Which of these 15 crystals that contain bismuth has a band gap of 0.87 eV, within 0.03 eV? We calculate the band gap for one candidate at a time, using PBE+D3(BJ) in GPAW 26.7.0 with local orbitals.

The table below lists the mean atomic mass of each candidate, which we already know.

\begin{tabular}{lrr}
\hline
candidate & structure & mean atomic mass (u) \\
\hline
BiSb3Te2Se4 & Pm & 114.5 \\
Bi4Te5Se & Pm & 155.3 \\
BiSbTeSeS & R3m & 113.9 \\
CuBiAsCl & R3m & 95.7 \\
Bi2Sb2Te2Se3S & Pm & 118.6 \\
InBiSe3 & R3m & 112.1 \\
BiSbTe3 & Pmc2\_1 & 142.7 \\
InBi2SbTeSe5 & Cm & 117.7 \\
InBiSb2Te6 & Cm & 133.3 \\
InBi2SbTe4Se2 & Cm & 132.3 \\
BiSbTeSe2 & C2/m & 123.3 \\
Bi4TeSe5 & C2/m & 135.8 \\
InBi2SbSe6 & Cm & 112.8 \\
BiSbTeS2 & R3m & 104.5 \\
Bi2TeSe2 & R-3m & 140.7 \\
\hline
\end{tabular}

We can use a trend seen in earlier results for crystals that contain bismuth. Those with a higher mean atomic mass mostly have a smaller band gap, which tells us where to look.

The first candidate is BiSbTeSeS, which gives 0.73 eV.

The value is below the target. We move to a lower mean atomic mass and pick BiSbTeS2, with 104.5 u, which gives 0.88 eV.

This is the one we were after, with the target of 0.87 eV met, and the search ends after two runs.